Screening of films that contain scandium for a set minimum direct gap

PBE calculations in Quantum ESPRESSO are run one candidate at a time to find which of 15 films that contain scandium has a minimum direct gap of 4.08 eV, within 0.10 eV. The table below lists the mean nearest-neighbour distance of each candidate, taken from earlier calculations.

```
candidate	crystal structure	film	mean nearest-neighbour distance (Å)
Sc4InN5(001)	I4/m	6.8 Å	2.21
ScN(110)	rock salt	12.8 Å	2.15
ScAlAs2(11-20)	R-3m	7.6 Å	2.52
ScInN2(10-10)	R-3m	3.8 Å	2.13
ScAlO3(001)	C2/m	19.2 Å	1.93
ScGaN2(11-20)	P3m1	10.2 Å	1.96
Sc2O3(0001)	P-3m1	11.1 Å	2.12
La2ScInO6(010)	P2_1/c	11.5 Å	2.16
Y2ScNbO7(010)	Cm	9.6 Å	1.96
ScTaO4(001)	P2/c	10.3 Å	1.94
Sc2AlInN4(11-20)	P3m1	6.9 Å	1.98
ScIn2N3(100)	Cmc2_1	10.7 Å	2.10
YScO3(100)	Pnma	5.7 Å	2.04
YSc2AlN4(11-20)	R3m	6.4 Å	2.02
Y2ScInN4(11-20)	R-3m	5.1 Å	2.17
```

Guiding the choice here is a trend from earlier results for films that contain scandium, in which a larger mean nearest-neighbour distance mostly comes with a smaller minimum direct gap. The search begins with ScGaN2(11-20), which gives 1.88 eV. Too low. Next comes ScAlO3(001), whose mean nearest-neighbour distance is smaller at 1.93 Å, and it gives 4.06 eV. This matches the target of 4.08 eV within the tolerance, and after two runs the crystal sought has been found.